Which of 11 crystals that contain aluminium has an effective electron mass of 0.128 mₑ, within 0.030 mₑ? I calculated the effective electron mass with PW91 in SIESTA, one candidate at a time.

Here is the band gap of each candidate, as found in earlier calculations.

```
candidate   structure  band gap (eV)
YAl2InN4         Cmmm          0.767
AlInCu2O4        P2/m          0.876
ScAlIn2O6          Cm          2.031
ScAlGa2O6          R3          3.331
Al7As2P3N2       Imm2          0.380
ScAlO3            R32          4.343
Y2Al3In3N8       R-3m          1.401
ZrAl2PbO6      P4/mmm          1.862
ScAlBi2O6          R3          2.727
ZnAlTlO4          R3m          0.788
LaAlBi2O6          R3          2.722
```

In earlier results for crystals that contain aluminium, a larger band gap is mostly paired with a larger effective electron mass. I used that pattern to decide which candidate to try.

The search opens with Y2Al3In3N8, whose effective electron mass turns out to be 0.379 mₑ. The result is above the target, so I picked YAl2InN4, whose band gap is smaller at 0.767 eV. It gives 0.138 mₑ. This is the crystal I was looking for, and the search ends after two runs.